This section looks for a maximum zone-centre phonon frequency without LO shift of 99 cm⁻¹, to within 8 cm⁻¹, among 11 crystals that contain nitrogen. The maximum zone-centre phonon frequency without LO shift of each candidate is computed separately with MACE-MPA-0 in MACE.

The table below gives the known mean atomic mass of every candidate.

```
candidate,structure,mean atomic mass (u)
Al5InPN5,P3m1,29
YInN2,R-3m,58
HfTi2NbN4,P4/mmm,53
Sc2Ga3InN6,Cm,41
Ba3PN,Pm-3m,91
ZrHf2Ti2N5,R-3m,61
Ga5Sb4N,Imm2,85
Zr2VN3,I4/mmm,46
TaV2N3,P-6m2,54
TaV2N3,Cm,54
Nb2MoCN2,P-6m2,54
```

The choice is guided by earlier results for crystals that contain nitrogen, in which a higher mean atomic mass mostly coincides with a lower maximum zone-centre phonon frequency without LO shift.

We start with Nb2MoCN2, which gives 602 cm⁻¹. The result exceeds the target. The next candidate therefore has a higher mean atomic mass: Ba3PN (91 u), which gives 96 cm⁻¹. The crystal matches the target value 99 cm⁻¹ within the tolerance, which ends the search.